Matching a required refractive index at 193 nm within a set of crystals that contain scandium

Using VASP at the r2SCAN level, I search 11 crystals that contain scandium for a refractive index at 193 nm of 1.729, with a tolerance of 0.060, calculating one candidate at a time.

The band gap of each candidate is known from earlier calculations and is listed in the table below.

```
candidate,structure,band gap (eV)
ScN,zinc blende,2.812
ScAgS2,I-42d,2.020
ScInAg2S4,P2/m,1.328
Sc2In2Sb3F3,C2,0.000
ScInC3N6,Cm,1.847
ScAg2SbS4,P2/m,0.536
Lu3ScSb4,Pm-3m,0.000
LaScAl2O6,P-3m1,4.031
ScAl2Ag3O6,C2/m,1.984
YScC3N6,Cm,2.368
ScGa3N4,P-43m,2.759
```

In earlier results for crystals that contain scandium, candidates with a larger band gap mostly showed a higher refractive index at 193 nm. I choose the next candidate accordingly.

For the first candidate, ScAgS2, the calculation gives 1.826.

With the result above the target, I move to ScInC3N6, whose band gap of 1.847 eV is smaller. The calculation gives 1.995.

Contrary to the rule of thumb, ScInC3N6 lies further from the target, which shows that the band gap alone does not decide the outcome. With the result above the target, I move to ScInAg2S4, whose band gap of 1.328 eV is smaller. The calculation gives 1.694.

I therefore take this crystal as the one I was looking for, since its result meets the target within the tolerance. In total I made three runs.